At which share of Ta replaced by V does the bulk modulus of TaB2 (P6/mmm) reach 320 GPa, within 1 GPa? I answer this question with calculations using PBEsol in VASP. The available data are limited to the settings 0, 33.3, 66.7 and 100 %.

At 100 %, the starting point, the result is 299 GPa. I began at one end of the range of settings, and the result there was too low. All remaining candidates lie on the opposite side, so the second run uses 66.7 %. It gives 303 GPa. That step was in the right direction but too short. The next run, further on at 33.3 %, gives 310 GPa. Since the last change brought the value closer but not close enough, I went further, to 0 %, where the result is 320 GPa. This meets the target of 320 GPa within the tolerance, which concludes the search.